Search over strain along [100] under uniaxial stress for a wanted transverse strain of AlGaO3 (C2/m)

Which strain along [100] under uniaxial stress gives AlGaO3 (C2/m) a transverse strain of −0.228 % within 0.050 %? Runs with PBEsol in the unnamed plane-wave code answer this. Only the settings -1.6, -0.8, +0.8 and +1.6 % are available for runs.

Run 1 at −0.8 %: 0.235 %. Current value: too high. Because a crystal that is stretched in one direction usually shrinks across it, the search moves to +1.6 % and obtains −0.454 %. A straight line through the last two results points to about +0.81 %. The nearest setting, +0.8 %, gives −0.230 %. That matches −0.228 % within tolerance, and the search stops here, after three runs.